A search is made among 12 crystals that contain carbon for a density of 3.898 g/cm³, within 0.200 g/cm³. One candidate at a time is calculated, with r2SCAN in VASP. Listed below is the mean atomic mass of each candidate, known beforehand.

```
candidate  structure  mean atomic mass (u)
Si7SnC8          R3m                 25.71
Hf4SiC3     P6_3/mmc                 97.26
CrMoSiC          R3m                 47.01
ZrCr2CN2        I4mm                 39.21
Ti4MoC2N3        R3m                 35.35
Li4GeCO6          C2                 17.37
Zr3Al3C5    P6_3/mmc                 37.70
SrNb2C2         P2/m                 59.49
TiVC2           R-3m                 30.71
Nb3C2       P6_3/mmc                 60.55
Ti2WSiC4        P3m1                 44.46
Lu2C3          I-43d                 77.19
```

Among crystals that contain carbon, a higher mean atomic mass has mostly gone with a higher density in earlier results. The choice is guided by this.

The first candidate is Li4GeCO6, with a density of 2.972 g/cm³.

Too low. Next comes Si7SnC8, whose mean atomic mass is higher (25.71 u). Result: 3.881 g/cm³.

With this, a crystal matching the target of 3.898 g/cm³ is identified. The search ends here.